We wanted to find the thickness of a film with (11-20) faces at which the electron affinity of Zn4TeSe2S (P3m1) came to 3.577 eV, within 0.030 eV, and answered this with PBEsol calculations in the unnamed code. Runs could be carried out only at 4, 6, 8 and 10 Å, so the search was restricted to these settings.

The search started with a run at 4 Å, which gave 3.100 eV. With the first run at the end of the available range and its result too low, every remaining candidate lay on one side. We took 8 Å next and obtained 3.588 eV. This fell within the tolerance, so the search was complete after two runs.